A target effective hole mass among crystals that contain antimony

Here there are 9 crystals that contain antimony, and the goal is the one whose effective hole mass comes to 0.22 mₑ, within 0.01 mₑ. Each candidate is calculated separately with PBEsol, using FLEUR. Before any of this, the structures had been relaxed with a different method, PBE.

To start with, this is the band gap of each candidate from earlier calculations:

| candidate | structure | band gap (eV) |
|---|---|---|
| Al4SbP3 | Amm2 | 0.340 |
| Al3Sb2As | P3m1 | 0.300 |
| CsKAgSbCl6 | F-43m | 1.240 |
| PbSbAsO6 | P312 | 1.944 |
| Al2SbAs | P-4m2 | 0.599 |
| Al2SbAs | R3m | 0.312 |
| Al3InSb2As2 | Cmm2 | 0.379 |
| Sr4Sb2O | I4/mmm | 0.961 |
| SrMg2Sb2 | P-3m1 | 0.952 |

What guides the choice is a trend in earlier results for crystals that contain antimony: where the band gap is larger, the effective hole mass is mostly larger too. Beginning with PbSbAsO6, we get an effective hole mass of 0.67 mₑ. The value lies above the target. A crystal with a smaller band gap should help, so Al3InSb2As2 (0.379 eV) is next, giving 0.13 mₑ. A straight line through the last two results puts the target at a band gap of about 0.640 eV. Among the candidates left, Al2SbAs (P-4m2) comes nearest with 0.599 eV, and it gives 0.17 mₑ. The linear estimate from the last two results is a band gap of about 0.874 eV. Of those left, SrMg2Sb2 is nearest, with 0.952 eV, and it comes out at 0.22 mₑ. So the search stops here, since this crystal is the one we were after, found after four runs.